We are looking for an ionisation energy of 6.17 eV, within 0.07 eV, among 13 films that contain gallium. The ionisation energy is calculated for one crystal at a time, with HSE06@PBE in GPAW. Keep in mind that the geometries come from an earlier relaxation with LDA.

For each candidate, the band gap is known from earlier calculations and is shown in the table.

| candidate | crystal structure | film | band gap (eV) |
|---|---|---|---|
| Ga2AsP(11-20) | R3m | 5.8 Å | 0.803 |
| AlGa3O6(100) | – | 12 Å, Al at the surface | 4.561 |
| LiGaO2(11-20) | R-3m | 5.8 Å | 4.274 |
| Al2Ga2In2As5P(11-20) | – | 8 Å, P at the surface | 1.737 |
| GaAlAs2(010) | Cm | 9.9 Å | 2.009 |
| AlGa2P3(11-20) | P3m1 | 3.8 Å | 2.722 |
| GaBSbAs(11-20) | R3m | 7.6 Å | 1.145 |
| Al2Ga3P5(010) | Cm | 5.7 Å | 1.124 |
| Ga3AlAs4(010) | Cm | 7.9 Å | 2.063 |
| Al2GaP3(11-20) | P3m1 | 5.8 Å | 1.155 |
| BeGaAgS3(100) | P-1 | 14.6 Å | 1.643 |
| GaAlN2(11-20) | P3m1 | 9.4 Å | 3.719 |
| GaAl3As4(010) | Cm | 9.9 Å | 2.104 |

Earlier results for films that contain gallium show that those with a larger band gap mostly have a higher ionisation energy. We use this to guide the choice. We start with GaAlN2(11-20), which gives 6.65 eV. That's above the target. Next is AlGa2P3(11-20), whose band gap is smaller at 2.722 eV, and it gives 6.19 eV. So this crystal is the one we were looking for.